Search over biaxial strain in the (11-20) plane for the in-plane stress of Mg2GeSnO6 (R3)

For Mg2GeSnO6 (R3), the biaxial strain in the (11-20) plane giving an in-plane stress of 3.1 GPa, within 0.6 GPa, was sought. The runs used PBE+D3(BJ) in SIESTA. Runs were available for -2, -1, +1 and +2 %, and only for these.

The first run, at +2 %, gave 5.5 GPa. -1 % was run next and gave -3.2 GPa. It lay on the side indicated by physics, since more stretching needs more tensile stress and the value so far had been too high. The straight line through the last two points crossed the target at about +1.2 %. At +1 %, the nearest setting, the result was 2.8 GPa. This lay close enough to 3.1 GPa, and the search was ended after three runs.

All runs are collected in the table below, in the sequence in which they were performed.

```
strain (%)  in-plane stress (GPa)
2                             5.5
-1                           -3.2
1                             2.8
```